# Si7Ge3C2 (Cm): mean nearest-neighbour distance controlled by share of Ge replaced by Sn

We look for the share of Ge replaced by Sn that brings the mean nearest-neighbour distance of Si7Ge3C2 (Cm) to 2.119 Å, within 0.003 Å, using PBEsol calculations in VASP 6.6.1. Runs are possible only at the following settings: 0, 33.3, 66.7 and 100 %.

A first run at 0 % yields 2.094 Å. With the first run at the edge of the range already too low, the remaining candidates all lie on one side. The next is 33.3 %, with 2.114 Å. The step helped but did not reach the target. A run further on, at 66.7 %, yields 2.128 Å. The search ends without a match. Between 33.3 % and 66.7 % the result passes through 2.119 Å, but neither run falls within the tolerance. 33.3 % comes closest with 2.114 Å, and a straight line between the two results suggests about 45 %.